The question here is at which share of Ta replaced by V the shear modulus of TaB2 (P6/mmm) reaches 213.0 GPa, within 2.0 GPa. Calculations with PBEsol in Quantum ESPRESSO are used to answer it. Only the settings 0, 33.3, 66.7 and 100 % were available for the runs.

Starting at 66.7 %, the calculation gives 233.4 GPa. Since the value is too high and one run alone cannot show the direction, a second run follows at 100 %, giving 257.2 GPa. Linear estimation from the last two runs gives about 38 %. Of the available settings, 33.3 % lies nearest, and it yields 223.0 GPa. According to a linear estimate from the last two runs, the target lies near 14 %. The closest available setting, 0 %, gives 213.2 GPa. This is within the tolerance, so the search ends here.